This brief searches 10 crystals that contain boron for a band gap of 6.51 eV within 0.20 eV. Candidates are calculated one by one with PBE0 in VASP. Each structure had first been relaxed with PBE. The candidates are listed below with their mean atomic mass, which is already known.

```
candidate       structure  mean atomic mass (u)
ScBO3                R-3c                 20.75
BN            zinc blende                 12.41
Ga2B2Sb2AsP            Pm                 63.81
Al5BP6               P31m                 27.63
Y2Al3BN6             P3m1                 29.47
BaSrLi2B6S12           P1                 31.29
RbBF4              P4/mbm                 28.71
Al5BN6                 R3                 19.15
GaInBN3              P3m1                 39.56
BN               wurtzite                 12.41
```

Earlier results for crystals that contain boron show that those with a higher mean atomic mass mostly have a smaller band gap, which guides the choice.

Candidate one is GaInBN3: 2.53 eV. The last result is too low, so a crystal with a lower mean atomic mass comes next: BN (zinc blende), at 12.41 u. It gives 6.55 eV. Close enough to 6.51 eV, so this crystal is the one looked for.